Finding the strain along [001] under uniaxial stress that gives ZrHf3S8 (C2/m) a chosen density

The task here is to find the strain along [001] under uniaxial stress that brings the density of ZrHf3S8 (C2/m) to 5.63 g/cm³, with a tolerance of 0.01 g/cm³. The answer comes from calculations with PBE+D3(BJ) using VASP. Calculations are available only at the following settings: -0.8, 0, +0.8 and +1.6 %.

Our starting point is 0 %, which gives 5.66 g/cm³.

The value so far is too high. Since stretching a crystal usually lowers its density, the next setting should lie on the side this indicates, so we try +0.8 %. It gives 5.63 g/cm³. This is within the tolerance of the target, so the search ends here.